For Mo2TeSe2S (P3m1), we look for the biaxial strain in the (0001) plane at which the density comes to 6.632 g/cm³, allowing 0.010 g/cm³ either way. We use rev-vdW-DF2 in Quantum ESPRESSO 7.5 for each calculation. The available settings are 0, +1, +2 and +3 %, and runs can only be done at these values.

The calculation at 0 % comes first and gives 6.731 g/cm³.

The value so far is too high. Since stretching a crystal usually lowers its density, the next run uses +1 %, and it gives 6.632 g/cm³.

This result is within the tolerance, and we are done after two runs.